The aim was a lattice parameter a of 3.8983 Å for FeNi3 (Cu3Au type), to within 0.0200 Å, by adjusting the share of Ni replaced by Pt. The calculations used r2SCAN in the unnamed plane-wave code. Runs are possible at 0, 33.3, 83.3 and 100 % and at no other settings.

At 33.3 %, the calculation gives 3.6600 Å. This falls short of the target. To find out which direction raises it, a second run at 83.3 % was made, giving 3.8424 Å.

A straight line through the last two runs reaches the target at about 99 %. The nearest available setting is 100 %, which gave 3.8895 Å. That is close enough to the target of 3.8983 Å, and the search concludes after three runs.